## Which of the sodium-doped crystals that contain oxygen has the wanted change in volume per atom

This record follows a search through 15 sodium-doped crystals that contain oxygen for a change in volume per atom of 3.034 %, within 0.100 %. Each candidate is calculated in turn with PBEsol, using the unnamed plane-wave code. The distance to the site's neighbours of each candidate is known from earlier calculations and is listed below.

| candidate | crystal structure | defect | mean distance to neighbours (Å) |
|---|---|---|---|
| LiO | P6_3/mmc | Na-doped, cell of 72 atoms | 2.24 |
| BaRuO3 | cubic perovskite | Na-doped, cell of 35 atoms | 2.81 |
| KPd2O3 | R-3m | Na-doped, cell of 48 atoms | 2.63 |
| CaRuO3 | P6_322 | Na-doped, cell of 30 atoms | 2.40 |
| MgCoGeO4 | Imma | Na-doped, cell of 28 atoms | 2.18 |
| CaGa2O4 | spinel | Na-doped, cell of 28 atoms | 2.17 |
| Sr2HfRuO6 | I4/m | Na-doped, cell of 30 atoms | 2.84 |
| Ca2Nb2O7 | Fd-3m | Na-doped, cell of 44 atoms | 2.36 |
| Ag3SO4F | P-43m | Na-doped, cell of 36 atoms | 2.39 |
| Sr6TaO8 | Fm-3m | Na-doped, cell of 30 atoms | 2.59 |
| LaAlO3 | R-3c | Na-doped, cell of 40 atoms | 2.73 |
| SiO2 | P4_2/mnm | Na-doped, cell of 48 atoms | 2.03 |
| HfO2 | P2_1/c | Na-doped, cell of 24 atoms | 2.33 |
| CaAl2O4 | P2_1/m | Na-doped, cell of 28 atoms | 2.48 |
| BaTiO3 | R3m | Na-doped, cell of 45 atoms | 2.82 |

The choice is guided by what earlier results show for sodium-doped crystals that contain oxygen: where the distance to the site's neighbours is larger, the change in volume per atom is mostly smaller. First we calculate Na-doped CaGa2O4, which gives -0.518 %. Since the value falls short of the target, Na-doped SiO2 was taken next because of its smaller distance to the site's neighbours of 2.03 Å. The result is 3.002 %. This crystal meets the target of 3.034 %, and the search stops after two runs.